Among 10 crystals that contain carbon, we search for one with a mean nearest-neighbour distance of 2.1568 Å within 0.0090 Å. Candidates are computed one by one using PBEsol in GPAW 26.7.0.

Each candidate's mean atomic mass, available beforehand, is tabulated below.

```
candidate	structure	mean atomic mass (u)
GeC	Cm	42.3
Si8Ge3C5	I-4m2	31.4
TiMo3CN3	P3m1	48.7
MoC	NiAs type	54.0
ZrC	rock salt	51.6
Ta2WMo2C5	P3m1	79.8
Ti4V4CN7	Amm2	31.6
Y2Re4GeSnC2	Amm2	113.8
HfTaVC2	R3m	86.9
TaNb2C3	Immm	67.1
```

For crystals that contain carbon, earlier results show that a higher mean atomic mass mostly goes with a larger mean nearest-neighbour distance. This trend guides the choice of the next candidate. The calculation for TiMo3CN3 comes first and returns 2.1317 Å. Since the value is too low, MoC is tried next, having a higher mean atomic mass of 54.0 u. It yields 2.1585 Å. Since this agrees with the target of 2.1568 Å, the search ends with this crystal.